The aim is to find which of 10 crystals of two elements has a volume per atom of 17.86 Å³, within 0.70 Å³. The volume per atom is calculated for one candidate at a time with optPBE-vdW in VASP.

Each candidate's mean atomic mass is known in advance and is given in the following table.

| candidate | structure | mean atomic mass (u) |
|---|---|---|
| PbTe | rock salt | 167.4 |
| LaTe | rock salt | 133.3 |
| BeTe | zinc blende | 68.3 |
| InAs | wurtzite | 94.9 |
| PbS | rock salt | 119.6 |
| NbRh | P4/mmm | 97.9 |
| ScS | rock salt | 38.5 |
| HgTe | zinc blende | 164.1 |
| PbSe | rock salt | 143.1 |
| MgTe | wurtzite | 76.0 |

Earlier results for crystals of two elements show that those with a higher mean atomic mass mostly have a larger volume per atom. This was used to guide the choice of the next candidate.

For the first candidate, PbS, the result is 27.43 Å³. Because this is too high, we move to a lower mean atomic mass and calculate MgTe, whose mean atomic mass is 76.0 u. This gives 34.51 Å³. The result of MgTe goes against the rule of thumb and lies further from the target, so the mean atomic mass does not explain everything. The search continues. Since the value is too high, the next candidate is ScS, with a lower mean atomic mass of 38.5 u. Its result is 17.99 Å³. The target is met by ScS, with 17.99 Å³. The search took three runs.